Task: find the biaxial strain in the (0001) plane at which NbFe2 (P6_3/mmc) has a volume per atom of 13.322 Å³ (tolerance 0.030 Å³). Method: PET-OMat-S, in UPET 0.3.1. Only the settings -1, 0, +1 and +2 % are available for calculation.

First result, at -1 %, is 12.885 Å³. The value so far is too low. Since stretching a crystal usually gives it more volume, the next setting is +1 %, on the side this indicates. It gives 13.254 Å³. Since the last step did not go far enough, the next run is further on, at +2 %. Result: 13.415 Å³. The available settings do not reach 13.322 Å³ within the tolerance. The bracketing neighbours are +1 % and +2 %, and the closer of the two is +1 %, with 13.254 Å³. Joining the two results by a straight line, the target corresponds to about +1.4 %.